The task is to find, among 10 crystals of space group C2/m that contain tungsten, a crystal whose density is 8.81 g/cm³ to within 0.40 g/cm³. The density is computed with PBE in VASP 6.6.1, one crystal after another. Below is the mean atomic mass of each candidate, known before the search starts.

```
candidate   mean atomic mass (u)
Ta5WN6                      97.7
ZnWO3                       59.4
Nb2WMo2                    112.3
TiW4                       156.6
TiGa6W                      81.3
WMoO6                       47.0
TiTa4WC6                    85.6
WAs2                       111.2
Zr2WSnS8                    61.8
W3MoSi6Ge2                  80.1
```

Previous results for crystals of space group C2/m that contain tungsten indicate that the density is mostly higher when the mean atomic mass is higher. That helps us choose among the candidates.

For WAs2, the first crystal we calculate, the density is 10.65 g/cm³.

That is too high, so the next candidate has a lower mean atomic mass: TiTa4WC6, with 85.6 u. It gives 13.00 g/cm³.

This is a step in the wrong direction: TiTa4WC6 moved away from the target even though the mean atomic mass suggested otherwise. We carry on. Since the result is too high, the next candidate has a lower mean atomic mass. This is ZnWO3, at 59.4 u, and it gives 8.40 g/cm³.

A linear estimate from the last two points suggests a mean atomic mass near 61.7 u. The closest remaining candidate is Zr2WSnS8, at 61.8 u, which gives 4.34 g/cm³.

Here the trend breaks down: Zr2WSnS8 ends up further from the target. We keep in mind that the mean atomic mass is only a rough guide and continue. As the value falls short of the target, the next candidate is chosen with a higher mean atomic mass. This is TiGa6W (81.3 u), which yields 8.67 g/cm³.

So this is the crystal we were looking for.